# Searching sheets that contain zirconium for a target band gap

Which of 9 sheets that contain zirconium has a band gap of 0.56 eV, within 0.05 eV? To find out, I calculated the band gap with r2SCAN in VASP 6.6.1 for one candidate after another.

Earlier calculations give the mean nearest-neighbour distance for all candidates. I list them below.

| candidate | mean nearest-neighbour distance (Å) |
|---|---|
| ZrHf3Se8 | 2.67 |
| Zr2HfTiS8 | 2.49 |
| ZrHfP2Cl2 | 2.56 |
| ZrHfSn2Te8 | 2.90 |
| ZrHf2SnTe3Se4S | 2.68 |
| Zr4TeSe3S4 | 2.63 |
| ZrCl | 2.64 |
| Zr3TiS8 | 2.50 |
| ZrSn3Se8 | 2.71 |

For sheets that contain zirconium, the earlier data suggest a pattern: the mean nearest-neighbour distance and the band gap mostly move in opposite directions. So when I needed a smaller band gap, I looked at candidates with a larger mean nearest-neighbour distance.

I started with ZrHfSn2Te8, whose band gap came out as 0.00 eV.

That is too low, so I moved to a crystal with a smaller mean nearest-neighbour distance: ZrSn3Se8, at 2.71 Å. It gave 0.56 eV.

That matches the target of 0.56 eV within the tolerance, which makes this crystal the one sought. The search took two runs.